# Search for a given density of states near the Fermi level among crystals that contain germanium

The question addressed here is which of 10 crystals that contain germanium has a density of states near the Fermi level of 0.163 states/eV per atom, within 0.009 states/eV per atom. The density of states near the Fermi level is calculated for one candidate at a time with PBE+D3(BJ) in VASP. Prior to these calculations, the structures were relaxed with PBEsol.

For all candidates, the mean atomic mass is available beforehand and appears in the table that follows.

```
candidate	structure	mean atomic mass (u)
CaGe2	P6_3mc	61.78
Si3GeC2	Imm2	30.15
SrCu2Ge2	I4/mmm	71.99
La3Ge7	Cmmm	92.51
GeSn2Pb3	Imm2	155.27
GePb3C2	Imm2	119.71
BeGeAs2	R3m	57.87
ZnGeAs2	R3m	71.96
Si2GeC	Pmn2_1	35.20
GeSn3C2	Imm2	75.46
```

Earlier results for crystals that contain germanium show that those with a higher mean atomic mass mostly have a higher density of states near the Fermi level, and this tendency guides the choice of candidates. For GeSn2Pb3, the first candidate, the density of states near the Fermi level is found to be 0.187 states/eV per atom. Since the value exceeds the target, the search turns to a crystal with a lower mean atomic mass, namely GePb3C2 (119.71 u). The result is 0.163 states/eV per atom. Accordingly, this is the crystal sought, and no further candidates need to be examined.